Searching over biaxial strain in the (111) plane for a target strain normal to the plane in C (diamond)

The task is to find the biaxial strain in the (111) plane at which C (diamond) has a strain normal to the plane of −0.10 %. A result within 0.01 % counts. We use PBE in VASP. Our choice is limited to -1.5, -0.75, +0.75 and +1.5 %. Any other setting is outside what we can compute.

We start at −1.5 %. The result is 0.16 %. So far the value is too high. Since a crystal that is stretched in a plane usually gets thinner across it, the search moves to +0.75 %. That run gives −0.08 %. We moved toward the target but stopped short. The next run is at +1.5 %, further on. The result is −0.15 %. No setting reaches the target. The target of −0.10 % lies between the results for +0.75 % and +1.5 %, which are neighbours, but neither is within the tolerance. The closest is +0.75 %, with −0.08 %. A straight line between the two results reaches the target at about +0.96 %.